The question is which of 14 crystals that contain vanadium has a density of 6.711 g/cm³, within 0.200 g/cm³. We calculate the density with MACE-MPA-0 in MACE, one candidate at a time. The following table lists the mean atomic mass of each candidate, known before the search.

| candidate | structure | mean atomic mass (u) |
|---|---|---|
| VO2 | P2_1/c | 27.6 |
| TaNb2VN4 | R-3m | 59.2 |
| Li2TaVGa2S8 | C2/m | 45.8 |
| HfNb2VC4 | R3m | 57.9 |
| Zr2VN | P6_3/mmc | 61.8 |
| VTe2 | Pa-3 | 102.0 |
| VFe2N3 | P3m1 | 34.1 |
| TiVCN | R3m | 31.2 |
| Ta4V | Fmmm | 154.9 |
| VFeB8 | P2/m | 19.3 |
| VB | Cmcm | 30.9 |
| ZrTi2VSi8 | Pmm2 | 38.5 |
| Li4TaNbVBiO12 | R3 | 37.7 |
| VCrAs2 | P-3m1 | 63.2 |

Earlier results for crystals that contain vanadium show that those with a higher mean atomic mass mostly have a higher density. We use this to guide the choice of candidates.

We started with VB, which gives 5.598 g/cm³. Too low. We therefore moved to a higher mean atomic mass and took Li2TaVGa2S8, with 45.8 u. It yields 3.949 g/cm³. Against the rule of thumb, Li2TaVGa2S8 takes us further from the target. Clearly the mean atomic mass is not the only factor. Since the value is too low, we picked VCrAs2, which has a higher mean atomic mass of 63.2 u. The result is 6.619 g/cm³. With this value inside the tolerance, the search is complete and this crystal is the answer.